Dependence of the density of SiGe (Pmma) on biaxial strain in the (001) plane

The task is to locate the biaxial strain in the (001) plane for which the density of SiGe (Pmma) equals 3.764 g/cm³, with a tolerance of 0.005 g/cm³. All runs use PBE in GPAW 26.7.0. Calculations are available only at -1, -0.5, 0, +0.5 and +1 %, so the question can be answered only for these settings.

The first run, at 0 %, gives 3.786 g/cm³. As the result is too high and stretching a crystal usually lowers its density, the search moves to +1 %. That run gives 3.739 g/cm³. The last two runs, joined by a straight line, point to roughly +0.47 %. Since +0.5 % is the nearest setting available, it is calculated next and gives 3.762 g/cm³. This lies within the tolerance, and the search ends.